## Ga3InO6 (Cm): reaching a target density by varying the biaxial strain in the (010) plane

Target: a density of 6.02 g/cm³ for Ga3InO6 (Cm), within 0.01 g/cm³. The biaxial strain in the (010) plane is varied. Runs use PET-OMat-S in UPET. Runs are available only at -3, -2, -1 and 0 %.

At 0 %, the first run gives 5.86 g/cm³. The value so far is too low. Since stretching a crystal usually lowers its density, the next setting is -1 %. It gives 5.94 g/cm³. A straight line through the last two runs reaches the target at about -2.0 %. The nearest setting available is -2 %. It gives 6.02 g/cm³. This is within the tolerance. The search ends.

For reference, the table repeats all runs in the order they were carried out.

| strain (%) | density (g/cm³) |
|---|---|
| 0 | 5.86 |
| -1 | 5.94 |
| -2 | 6.02 |